We want the thickness of a film with (001) faces at which IrO2 (rutile) has a mean nearest-neighbour distance of 1.922 Å. A deviation of up to 0.002 Å is acceptable. The calculations use PET-OMat-S in UPET 0.3.1. Only the settings 4.7, 6.3, 7.9 and 9.5 Å are open to us.

The first run, at 7.9 Å, gives 1.935 Å. We are above the target. To learn the direction, a second run is needed. At 4.7 Å it gives 1.903 Å. The results at 4.7 Å and 7.9 Å bracket the target. We try 6.3 Å, which lies between them. The result is 1.922 Å. This meets the target. At 6.3 Å, the value is 1.922 Å. The search took three runs.